We search 10 crystals of space group C2 for a minimum direct gap of 4.211 eV, within 0.100 eV, calculating one candidate at a time with PBE in VASP. The candidates and their mean nearest-neighbour distances, as found in earlier calculations, are these:

| candidate | mean nearest-neighbour distance (Å) |
|---|---|
| SiGe3O8 | 1.7092 |
| LaYNb2O8 | 1.9698 |
| Na6TeSCl2 | 2.7364 |
| LuYTa2O8 | 1.9720 |
| Li2HfWO6 | 1.9787 |
| PdPtF8 | 1.9282 |
| Si2SnSe6 | 2.3411 |
| B3BiO6 | 1.4581 |
| HfSnTe2Se2 | 2.6185 |
| Si2CO6 | 1.4946 |

Within crystals of space group C2, earlier results link a larger mean nearest-neighbour distance to a smaller minimum direct gap in most cases. This points the search to the next candidate. Starting with Si2CO6, we obtain a minimum direct gap of 6.241 eV. Since the value exceeds the target, LuYTa2O8 follows, with a larger mean nearest-neighbour distance of 1.9720 Å. It yields 4.192 eV. Its value matches the target of 4.211 eV within the tolerance, so this is the crystal the search looked for.